Which shear strain between [001] and [110] brings the mean nearest-neighbour distance of CdS (zinc blende) to 2.505 Å, within 0.002 Å? Calculations with Stillinger-Weber in LAMMPS 22 Jul 2025 can answer this. The available settings are limited to 0, +1.5, +3 and +4.5 %, so the answer has to be taken from among these.

At 0 %, the calculation gives 2.527 Å. With the first run at the end of the available range giving a value that is too high, all remaining settings lie on one side of it. Of these, +1.5 % is tried next and gives 2.518 Å.

A straight line through the last two runs reaches the target at about +3.7 %. The nearest available setting is +3 %, which gave 2.511 Å. Linearly, the target would be reached at about +4.3 %. The nearest setting available is +4.5 %, and it yields 2.500 Å. Between +3 % and +4.5 %, two adjacent settings, the result passes the target of 2.505 Å, but neither lies within the tolerance. The search therefore concludes without a match. The nearest result is that of +4.5 %, at 2.500 Å, and a straight line between the two results suggests the target would be reached at approximately +3.8 %.